### The minimum direct gap of crystals of space group I-42d and the search for a target value

We look among 8 crystals of space group I-42d for a minimum direct gap of 1.46 eV within 0.06 eV, calculating one candidate after another with PBE+D3(BJ) in SIESTA. Known mean atomic mass of each candidate:

```
candidate  mean atomic mass (u)
MgZnO2                     30.4
AgGaS2                     60.4
ZnSnP2                     61.5
AlAgTe2                    97.5
LiBO2                      12.4
SiS2                       30.7
CaGeN2                     35.2
AlAgS2                     49.7
```

Earlier results for crystals of space group I-42d show that those with a higher mean atomic mass mostly have a smaller minimum direct gap. This guides the choice. The first candidate is CaGeN2, with a minimum direct gap of 2.64 eV. Too high, hence AgGaS2, with mean atomic mass 60.4 u, which is higher. It gives 1.11 eV. A linear estimate places the target near a mean atomic mass of 54.6 u. Of the remaining candidates, AlAgS2 (49.7 u) is closest and yields 2.18 eV. After three runs, the search ends without a match for 1.46 eV. By the results and the guiding rule, the mean atomic mass should fall between 49.7 u and 60.4 u. No untried candidate has a mean atomic mass there. The nearest result was that of AgGaS2, at 1.11 eV.